Matching a target change in volume per atom within arsenic-doped crystals that contain sulfur

The question is which of 16 arsenic-doped crystals that contain sulfur reaches a change in volume per atom of -0.60 % within 0.10 %. Each candidate gets its own PET-OMAD-S calculation in UPET 0.3.1. I list the distance to the site's neighbours of each candidate here, as known from earlier calculations.

```
candidate   crystal structure                      defect  mean distance to neighbours (Å)
HfSnTe2S2                Imma  As-doped, cell of 24 atoms                            2.672
Pb4SeS3                 Pm-3m  As-doped, cell of 32 atoms                            2.912
NiSbS                   P2_13  As-doped, cell of 24 atoms                            2.424
Sn3Te2S                 P-3m1  As-doped, cell of 24 atoms                            2.940
Cu2GeTeS2                Imm2  As-doped, cell of 30 atoms                            2.358
Zn5CdS6                  P3m1  As-doped, cell of 36 atoms                            2.413
CaCu2S2                 P-3m1  As-doped, cell of 45 atoms                            2.378
Pb2SeS                   R-3m  As-doped, cell of 28 atoms                            2.940
Pb3Se2S                I4/mmm  As-doped, cell of 30 atoms                            2.940
CdHgS2                   P3m1  As-doped, cell of 36 atoms                            2.534
ReMoTe2S2                Imm2  As-doped, cell of 24 atoms                            2.629
Hg2TeS                    R3m  As-doped, cell of 28 atoms                            2.546
ZnS                  wurtzite  As-doped, cell of 36 atoms                            2.346
TaAgS3                   Cmcm  As-doped, cell of 30 atoms                            2.526
Re3MoTe4S4                R3m  As-doped, cell of 24 atoms                            2.622
MgPbSeS                   R3m  As-doped, cell of 28 atoms                            2.765
```

Earlier results for arsenic-doped crystals that contain sulfur show that those with a larger distance to the site's neighbours mostly have a smaller change in volume per atom. I use this to guide the choice.

Starting with As-doped TaAgS3, I obtain a change in volume per atom of 0.78 %. The result is too high. Next is As-doped MgPbSeS, whose distance to the site's neighbours is larger at 2.765 Å, and it gives 0.68 %. To bring the value down I go to a larger distance to the site's neighbours: As-doped Sn3Te2S at 2.940 Å gives -2.18 %. Going by a straight line through the last two results, the target lies near a distance to the site's neighbours of 2.843 Å. The closest remaining candidate is As-doped Pb4SeS3, at 2.912 Å, which gives -0.62 %. This crystal meets the target within the tolerance, and I stopped after four runs.